Share of In replaced by Al and the shear modulus of In2AsP (Cm)

This search looked for the share of In replaced by Al that brought the shear modulus of In2AsP (Cm) to 36.93 GPa, within 0.70 GPa, using PET-OMat-S calculations in UPET. The settings open to the runs were limited to 16.7, 66.7, 83.3 and 100 %.

At 16.7 %, the first result was 29.65 GPa.
The value from the first run, made at the edge of the available settings, was too low. This left settings on one side only. 83.3 % came next and gave 39.90 GPa.
The straight line through the two latest points met the target at about 64 %. At 66.7 %, the nearest available setting, the result was 36.79 GPa.
That value was close enough to 36.93 GPa, and the search stopped there, having taken three runs.